The task is to find the strain along [001] under uniaxial stress at which TiNi2PtSi4 (Pm) has a mean nearest-neighbour distance of 2.3497 Å, to within 0.0005 Å. The calculations use WC in SIESTA 5.4.2. Only the following settings are available for runs: -3, -2, -1 and 0 %.

The run at 0 % comes first and gives 2.3565 Å. At this stage the value is too high. Physics helps with the next step: stretching a crystal usually moves its atoms apart. We therefore choose -2 %, which gives 2.3496 Å. That is within the tolerance, and the search is complete.